Search among crystals that contain tin for a specified effective electron mass

The aim is to identify which of 15 crystals that contain tin has an effective electron mass of 0.26 mₑ, within 0.02 mₑ. The effective electron mass is calculated for one candidate at a time with PBE in SIESTA.

The band gap of each candidate is known from earlier calculations and is listed below.

```
candidate           band gap (eV)
MgCdSnO3 (Pmm2)               0.7
ZnCdSnO3 (Pmm2)               0.5
ZrGe2SnO6 (Fm-3m)             1.5
SiGeSn2O8 (Cmmm)              0.6
Mg3ZnSn2O8 (Pm)               2.2
Si4SnC5 (I-4m2)               1.1
GeSn2N4 (P2_1/m)              0.3
GeSn3O8 (P2)                  0.5
Hf6SiSnO16 (C2/m)             2.3
Mg2TiSnO6 (P4/mmm)            0.9
Hf2SiSnO8 (Pc)                2.7
BaSnO2 (P2_1/c)               1.7
Sr2ZrSnO6 (I4/m)              3.7
Mg4SiSnO8 (P2/m)              3.1
Mg4SiSnO8 (F-43m)             2.8
```

For crystals that contain tin, earlier results indicate that the effective electron mass is mostly larger where the band gap is larger. The candidates are chosen on this basis.

A first calculation for GeSn2N4 gave an effective electron mass of 0.10 mₑ. As the last result is too low, ZrGe2SnO6, with a larger band gap (1.5 eV), was calculated next and gave 0.31 mₑ. A straight line through the last two results put the target at a band gap of about 1.2 eV. Of the remaining candidates, Si4SnC5 came nearest (1.1 eV) and gave 0.30 mₑ. As the last result is too high, Mg2TiSnO6, with a smaller band gap (0.9 eV), was calculated next and gave 0.28 mₑ. This is within the tolerance of the target, so this crystal is the one sought, and the search was ended after four runs.